Among 14 crystals of three elements, one with a band gap of 1.6 eV, within 0.2 eV, is sought. Each candidate gets its own HSE06 calculation in VASP. Earlier calculations give the volume per atom of every candidate:

| candidate | volume per atom (Å³) |
|---|---|
| CaSn2O5 (C2/c) | 14.1 |
| SnPbSe2 (R3m) | 29.6 |
| CaHF (P4_222) | 13.5 |
| Ca4H7F (P-43m) | 13.4 |
| NbGaO4 (P2/c) | 10.6 |
| Ga2BP3 (Imm2) | 17.0 |
| LaAlO3 (cubic perovskite) | 10.8 |
| Ga2SbAs (P3m1) | 25.9 |
| Be4SO3 (P-43m) | 8.5 |
| HgPb4Te5 (C2/m) | 33.4 |
| GaAuTe2 (I-42d) | 29.9 |
| Be8S7O (Imm2) | 13.8 |
| In3As2P (I-4m2) | 27.5 |
| AlCuTe2 (P-4m2) | 27.6 |

Guide for the choice: in earlier results for crystals of three elements, volume per atom and band gap mostly move in opposite directions, a larger volume per atom with a smaller band gap.

First candidate: GaAuTe2, with a band gap of 0.3 eV. That is below the target, so the next candidate should have a smaller volume per atom: In3As2P, whose volume per atom is 27.5 Å³. It gives 0.7 eV. To raise the result, the next crystal has a smaller volume per atom: Ga2SbAs, at 25.9 Å³. Its calculation gives 0.0 eV. The result for Ga2SbAs moved away from the target, against the rule of thumb, so the volume per atom is not all that counts. The search goes on. Since the value is too low, Ga2BP3 is tried next for its smaller volume per atom of 17.0 Å³. It gives 1.5 eV. Done. Ga2BP3 gives 1.5 eV, within range of 1.6 eV, after four runs.